**Finding the strain along [11-20] under uniaxial stress that gives Zr7C3N4 (R-3m) the wanted volume per atom**

Which strain along [11-20] under uniaxial stress gives Zr7C3N4 (R-3m) a volume per atom of 12.17 Å³, within 0.01 Å³? Calculations with PBEsol in VASP 6.6.1 settle this. Only -1.5, -1, -0.5 and 0 % are available as settings for the runs.

We start at 0 % and get 12.24 Å³. So far the result is too high. We know that stretching a crystal usually gives it more volume, so the next run uses −1 % and gives 12.17 Å³. This meets the target of 12.17 Å³ within the tolerance, which ends the search after two runs.